The aim is to establish, by PBE calculations in VASP 6.6.1, the pressure at which the density of SrZrO3 (P4mm) equals 5.15 g/cm³ to within 0.01 g/cm³. Only the settings 0, 3, 6 and 9 GPa are available for calculation.

Starting at 9 GPa, the value obtained is 5.45 g/cm³. With the current result too high, the search moves to 3 GPa, because pressure raises the density. The new value is 5.26 g/cm³. A straight line through the last two runs reaches the target at about -0.5 GPa. The nearest available setting is 0 GPa, which gives 5.15 g/cm³. This meets the target of 5.15 g/cm³ within tolerance. The search is complete after three runs.

All calculations referred to above are set out below in the order performed.

```
pressure (GPa)  density (g/cm³)
9                          5.45
3                          5.26
0                          5.15
```